Problem: which of 14 crystals that contain rhenium has a formation energy of −1.39 eV/atom, within 0.08 eV/atom? The formation energy is calculated for one candidate at a time with SevenNet-0 in SevenNet 0.13.0. The table gives the known mean atomic mass of the candidates.

```json
[
  {"candidate": "K2ReCl6 (Fm-3m)", "mean atomic mass (u)": 53},
  {"candidate": "ReMo3 (Pm-3n)", "mean atomic mass (u)": 119},
  {"candidate": "Ni4Re (I4/m)", "mean atomic mass (u)": 84},
  {"candidate": "Fe8ReW3 (P3m1)", "mean atomic mass (u)": 99},
  {"candidate": "Li5ReO6 (C2/m)", "mean atomic mass (u)": 26},
  {"candidate": "OsRe2B2 (P4/mbm)", "mean atomic mass (u)": 117},
  {"candidate": "CaReF6 (R-3m)", "mean atomic mass (u)": 43},
  {"candidate": "K2ReI4Cl2 (I4/mmm)", "mean atomic mass (u)": 94},
  {"candidate": "ZrHfRe2Si2 (Pm)", "mean atomic mass (u)": 116},
  {"candidate": "Ba2MnReSb4 (I-4m2)", "mean atomic mass (u)": 125},
  {"candidate": "Re2SiGe (P2_1)", "mean atomic mass (u)": 118},
  {"candidate": "Na3Li2ReO6 (C2)", "mean atomic mass (u)": 30},
  {"candidate": "PtRuRe2Si2 (Pmn2_1)", "mean atomic mass (u)": 121},
  {"candidate": "Fe2ReSi (Heusler)", "mean atomic mass (u)": 81}
]
```

Since earlier results for crystals that contain rhenium show that a higher mean atomic mass mostly comes with a higher formation energy, the mean atomic mass serves as a guide. Starting with Fe2ReSi, the calculation gives a formation energy of −0.29 eV/atom. To bring the value down, Na3Li2ReO6 is calculated (mean atomic mass 30 u, lower): −1.82 eV/atom. Drawing a straight line through the last two points suggests a mean atomic mass of roughly 44 u. We take CaReF6, with 43 u, and obtain −2.60 eV/atom. Against the rule of thumb, the result for CaReF6 moved away from the target, so mean atomic mass is not all that counts. The search continues. To bring the value up, the next candidate has a higher mean atomic mass: K2ReCl6 (53 u). It returns −1.37 eV/atom. This is the crystal we were looking for, so the search ends.